Search over strain along [100] under uniaxial stress for a wanted band gap of Al2Ga2SiO8 (C2/m)

The question addressed is which strain along [100] under uniaxial stress gives Al2Ga2SiO8 (C2/m) a band gap of 3.284 eV to within 0.009 eV. The answer comes from a series of PBEsol calculations in VASP. The available settings are -0.8, 0, +0.8 and +1.6 %, and runs at any other setting are not possible.

The first run, at 0 %, gives 3.347 eV.

As the result is too high and the direction of change is not yet known, the workflow tries +0.8 % next and obtains 3.302 eV.

The direction of the last step was right but its size was too small, so +1.6 % is tried next and gives 3.257 eV.

Between +0.8 % and +1.6 %, two neighbouring settings, the result crosses the target of 3.284 eV, although neither run lands within the tolerance. The workflow reports +0.8 % as the closest, with 3.302 eV, and notes that interpolating linearly between the two results gives about +1.12 %.

For reference, the runs described so far are listed below in the order in which they were performed.

\begin{tabular}{lr}
\hline
strain (\%) & band gap (eV) \\
\hline
0 & 3.347 \\
0.8 & 3.302 \\
1.6 & 3.257 \\
\hline
\end{tabular}